Which of 11 crystals of three elements has a density of 8.897 g/cm³, within 0.300 g/cm³? Candidates are calculated one at a time with PET-OMat-S in UPET. The following table gives the mean atomic mass of every candidate, known in advance.

```
candidate  structure  mean atomic mass (u)
Zr2Hf3N5      I4/mmm                 78.80
CdAg2Pb        F-43m                133.84
HfTiO4          Pmmn                 48.39
Mg3TeSe2       P-3m1                 59.74
Ni2HgPb        P-6m2                131.29
Al3CdPd2        Fmm2                 67.70
SrCaS2        P4/mmm                 47.95
TiCdN2          R-3m                 47.07
HfWO5         Pmn2_1                 63.19
PdPtSi         P-43m                109.86
Mn2SbAs        P-6m2                 76.64
```

In earlier results on crystals of three elements, mean atomic masses and densities mostly rise together, a higher mean atomic mass going with a higher density. The search relies on this.

Starting with SrCaS2, the result is 3.097 g/cm³. To raise the result, PdPtSi is tried, with a higher mean atomic mass of 109.86 u. It gives 11.618 g/cm³. Too high. A candidate with a lower mean atomic mass is next, Zr2Hf3N5 (78.80 u), which gives 11.046 g/cm³. Since the value is too high, the next candidate is Mg3TeSe2, whose mean atomic mass is lower (59.74 u). Result: 4.355 g/cm³. From a straight line through the last two runs, the target lies near a mean atomic mass of 72.68 u. Mn2SbAs (76.64 u) is nearest among the rest and gives 7.030 g/cm³. After five runs, the search stops with no crystal found. The results and the guiding rule place the required mean atomic mass between 76.64 u and 78.80 u. None of the remaining candidates lies there, and the nearest value obtained is 7.030 g/cm³, for Mn2SbAs.